# Searching crystals of space group P1 for a chosen transverse speed of sound

Which of 14 crystals of space group P1 has a transverse speed of sound of 1.858 km/s, within 0.100 km/s? We calculate the transverse speed of sound with MACE-MPA-0 in MACE, one candidate at a time. We start from the mean nearest-neighbour distance of each candidate, which earlier calculations have already provided:

| candidate | mean nearest-neighbour distance (Å) |
|---|---|
| ScAlGa2O6 | 1.873 |
| Cs4Na3LiSi2O8 | 2.080 |
| W2MoTeO12 | 1.873 |
| SiGeSO3 | 1.745 |
| Na2Ga2Si3GeO12 | 1.758 |
| MgZn3Cd4O8 | 2.054 |
| MgZnCd2Te2Se2 | 2.617 |
| Zr3HfTe2S2O4 | 2.298 |
| Cs2NaLiSiO4 | 2.074 |
| Li2HgSiTeSe3 | 2.455 |
| Mg3ZnCd4O8 | 2.051 |
| LuScSiGeO7 | 1.775 |
| YScAl2N4 | 2.057 |
| Mg3ZnSi4N8 | 1.836 |

Among crystals of space group P1, earlier results suggest that the transverse speed of sound is mostly lower when the mean nearest-neighbour distance is larger. The search makes use of this trend.

A first calculation for LuScSiGeO7 gives 3.411 km/s. That is too high. Moving to a larger mean nearest-neighbour distance, we take Cs4Na3LiSi2O8, whose mean nearest-neighbour distance is 2.080 Å. Its result is 1.622 km/s. Drawing a straight line through the previous two points, the target should be near a mean nearest-neighbour distance of 2.040 Å. The nearest remaining candidate is Mg3ZnCd4O8, at 2.051 Å, which gives 2.413 km/s. The value lies above the target. We therefore choose a crystal with a larger mean nearest-neighbour distance, namely Cs2NaLiSiO4 (2.074 Å), which gives 1.824 km/s. With a result this close to 1.858 km/s, this crystal is the answer, found after four runs.